This search goes through 10 crystals with the fluorite structure one at a time, calculating the minimum direct gap with TPSS in Quantum ESPRESSO, until one reaches 5.271 eV within 0.200 eV. These runs used structures relaxed previously with r2SCAN.

For guidance, the known mean atomic mass of each candidate:

| candidate | mean atomic mass (u) |
|---|---|
| HgF2 | 80 |
| CaCl2 | 37 |
| MgF2 | 21 |
| BaH2 | 46 |
| CdF2 | 50 |
| CaBr2 | 67 |
| ZrO2 | 41 |
| HfO2 | 70 |
| BeF2 | 16 |
| CaF2 | 26 |

As a guide: in earlier results for crystals with the fluorite structure, a higher mean atomic mass usually came with a smaller minimum direct gap. The first candidate is HfO2, and its minimum direct gap comes out as 3.935 eV. Since that is too low, CdF2 is run next for its lower mean atomic mass (50 u). It gives 3.963 eV. Too low. Moving to a lower mean atomic mass, we try CaCl2 (37 u), which gives 5.243 eV. This crystal is the one sought, and the search ends.